One at a time, 8 films with (010) faces are calculated with LDA in GPAW 26.7.0 until one reaches a work function of 5.087 eV, within 0.050 eV. The mean nearest-neighbour distance of every candidate is known from earlier calculations:

| candidate | crystal structure | film | mean nearest-neighbour distance (Å) |
|---|---|---|---|
| ZrTiSi2(010) | P2_1/m | 5.5 Å | 2.469 |
| CaHfPt2(010) | Amm2 | 5.1 Å | 2.681 |
| Si4GeC(010) | Imm2 | 7.3 Å | 2.126 |
| LiMg2Sn(010) | Cm | 6.7 Å | 2.892 |
| NiPdSi2(010) | Pmn2_1 | 5.3 Å | 2.310 |
| TiTaGe2(010) | Amm2 | 4.5 Å | 2.568 |
| Nb2S5(010) | Pmmn | 15.1 Å | 2.250 |
| ScCoSi(010) | Pnma | 5.9 Å | 2.359 |

Earlier results for films with (010) faces show that a larger mean nearest-neighbour distance mostly goes with a smaller work function. This guides the choice. The first candidate is CaHfPt2(010), with a work function of 3.947 eV. The value falls short of the target, which points to a smaller mean nearest-neighbour distance. Nb2S5(010), with 2.250 Å, gives 5.578 eV. Linear estimate: a mean nearest-neighbour distance of about 2.380 Å. Nearest remaining candidate: ScCoSi(010), at 2.359 Å, giving 4.396 eV. A linear estimate gives a mean nearest-neighbour distance of about 2.295 Å for the target. Among those left, NiPdSi2(010) with 2.310 Å is closest, and its value is 5.113 eV. With this result, the crystal sought is found after four runs.